The goal is the biaxial strain in the (10-10) plane at which Y6ScInN8 (R-3m) has a volume per atom of 13.29 Å³, to within 0.03 Å³. Each run uses PBEsol in Quantum ESPRESSO 7.5. Calculations can be done for -3, -2, -1 and 0 % and for no other setting.

The first setting tried is 0 %. It yields 13.67 Å³. Current value: too high. Because stretching a crystal usually gives it more volume, we move to -2 %. Result: 13.28 Å³. Close enough to the target of 13.29 Å³. The search ends after two runs. Between the runs, interpolation gives about -1.95 % for exactly 13.29 Å³.